## Finding the strain along [100] under uniaxial stress that gives Y3Al2GaIn2N8 (Cm) the wanted minimum direct gap

Calculations with VASP at the AM05 level are employed to determine the strain along [100] under uniaxial stress at which the minimum direct gap of Y3Al2GaIn2N8 (Cm) equals 1.48 eV within 0.01 eV. All crystals were first relaxed at the PBEsol level, and these structures were then used throughout. Calculations are available only at -2.4, -1.2, 0, +1.2 and +2.4 %, so the answer has to be drawn from these settings.

The first run, at 0 %, gives 1.45 eV. The first value undershoots, and to learn which way to proceed a run at +2.4 % is added, which gives 1.35 eV. A straight line through the last two runs reaches the target at about -0.7 %, and the nearest available setting, -1.2 %, gives 1.48 eV. The run at -1.2 %, giving 1.48 eV, satisfies the target, and the search ends after three runs.